At which pressure does the density of CoRuSi2 (P4/mmm) reach 8.05 g/cm³, within 0.02 g/cm³? Calculations with PBEsol in VASP answer this. Calculations are available only at 0, 3, 6, 9 and 12 GPa.

The first result, at 0 GPa, is 7.86 g/cm³.

The value so far is too low. Since pressure raises the density, the next setting is 3 GPa, which gives 7.95 g/cm³.

A linear estimate from the last two runs puts the target near 6.3 GPa. The closest available setting is 6 GPa, which gives 8.04 g/cm³.

This meets the target of 8.05 g/cm³ within the tolerance after three runs.